At what strain along [001] under uniaxial stress does the volume per atom of Si3SnO8 (C2) reach 14.77 Å³, within 0.01 Å³? We answer this with rigid-ion Morse calculations in LAMMPS. Keep the available settings in mind. They are -0.5, 0, +0.5 and +1 %, and nothing in between.

First run: at -0.5 %, we get 14.69 Å³.
The last value was too low. Since stretching a crystal usually gives it more volume, the right move is toward +0.5 %. The result there is 14.87 Å³.
From the last two runs, a linear estimate puts the target at about -0.06 %. We take 0 %, the closest available. It gives 14.77 Å³.
This is close enough to the target of 14.77 Å³, and we stop after three runs.